Locating the biaxial strain in the (001) plane at which Hf3PbO8 (Immm) attains a target band gap

We determine the biaxial strain in the (001) plane at which the band gap of Hf3PbO8 (Immm) reaches 2.791 eV to within 0.030 eV, using TASK calculations in VASP. Structural relaxation was carried out beforehand at the r2SCAN level. No settings other than -3, -2, -1 and 0 % were included in the calculations.

At -1 %, the first run returns 2.585 eV. This falls short of the target, and a single run does not indicate the direction of change, so a second run is performed at -2 %, giving 2.778 eV. As this matches 2.791 eV within the tolerance, the procedure is complete after two runs.